**The biaxial strain in the (100) plane at which ZrTiSi4 (C2/m) reaches a target density**

Runs with PET-MAD-S 1.6 in UPET 0.3.1 are used to determine the biaxial strain in the (100) plane at which ZrTiSi4 (C2/m) has a density of 4.446 g/cm³, within 0.009 g/cm³. Results can only be obtained for -1.6, -0.8, 0, +0.8 and +1.6 %.

Starting at 0 %, the result is 4.493 g/cm³. At this stage the result is too high. It is known that stretching a crystal usually lowers its density, so the search moved to +1.6 %, which gave 4.405 g/cm³. The last two runs, joined by a straight line, reach the target at approximately +0.85 %. The next run is therefore at +0.8 %, which gives 4.449 g/cm³. As this is within the tolerance around the target, the search ends.